## A wanted transverse strain for Hf2TiSiO8 (I-4m2): finding the right strain along [110] under uniaxial stress

Here it is shown how the strain along [110] under uniaxial stress can be found at which the transverse strain of Hf2TiSiO8 (I-4m2) equals -0.912 % to within 0.090 %. Each run is a calculation with PBEsol in GPAW 26.7.0. The choice of settings is limited, since a run can be set up only at -2.4, -1.2, +1.2 and +2.4 %.

The first run is made at -1.2 %, and a value of 0.452 % is obtained. The result obtained so far is too high. This can be corrected by using the fact that a crystal that is stretched in one direction usually shrinks across it. On that basis +2.4 % is chosen, giving -0.888 %. The difference from the target, -0.912 %, is now within the tolerance, so the search can be ended.